The question is which biaxial strain in the (0001) plane brings the volume per atom of LiInTe2 (P3m1) to 32.99 Å³, within 0.07 Å³. Calculations with PET-MAD-S 1.6 in UPET answer it. The set of possible settings is limited to 0, +0.75, +1.5 and +2.25 %.

Run one is at +0.75 %. It gives 33.19 Å³. The value so far is too high. It is known that stretching a crystal usually gives it more volume. This points to 0 %. The run there gave 32.84 Å³. The search ends without a match. The target of 32.99 Å³ lies between the results for 0 % and +0.75 %. Both results fall outside the tolerance. 0 % comes closest, with 32.84 Å³. Linear interpolation puts the target at about +0.32 %.